**Search among crystals that contain oxygen for a crystal with a set mean nearest-neighbour distance**

The question addressed is which of 13 crystals that contain oxygen has a mean nearest-neighbour distance of 1.99 Å, within 0.02 Å. The mean nearest-neighbour distance is calculated one candidate at a time with MACE-MPA-0 in MACE 0.3.16. Each candidate is listed below with its mean atomic mass, which was known beforehand.

```
candidate           mean atomic mass (u)
YIn2Cu3O6 (C2/m)                      50
Ge2O3 (P2_1/c)                        39
CO2 (I-42d)                           15
SrSc2SnO6 (R32)                       39
SrPb3O4 (I4mm)                        97
Li8SO3 (P-42m)                        11
NbSn2BiO6 (P4/mmm)                    64
NaNbO2 (R-3m)                         37
KLaNb2O6 (P4/mmm)                     46
Sc4GeO8 (C2/m)                        29
CeCO (C2/m)                           56
LaYSc2O6 (R32)                        41
Ba3CaP2O (P4/mmm)                     76
```

In choosing candidates, use is made of earlier results for crystals that contain oxygen, in which a larger mean nearest-neighbour distance was mostly found where the mean atomic mass was higher.

A first calculation was made for SrPb3O4, giving 2.35 Å. Since the result was too high, Ba3CaP2O was chosen next for its lower mean atomic mass of 76 u. A value of 2.72 Å was obtained. With Ba3CaP2O, the result moved in the wrong direction, contrary to the rule of thumb. The mean atomic mass alone is evidently not decisive, and the search was carried on. Since the result was too high, CO2 was chosen next for its lower mean atomic mass of 15 u. A value of 1.41 Å was obtained. A linear estimate from the last two results places the target near a mean atomic mass of 42 u. The closest remaining candidate is LaYSc2O6, at 41 u, for which 2.13 Å was obtained. Drawing a straight line through the last two results gives a mean atomic mass of about 36 u for the target. Among those left, NaNbO2 (37 u) is nearest, and it yielded 2.23 Å. The result for NaNbO2 moved away from the target, against the rule of thumb, so the mean atomic mass is evidently not all that counts. The search was continued. Since the result was too high, Sc4GeO8 was chosen next for its lower mean atomic mass of 29 u. A value of 1.99 Å was obtained. This crystal is therefore taken to be the one sought, and the search is concluded after six runs.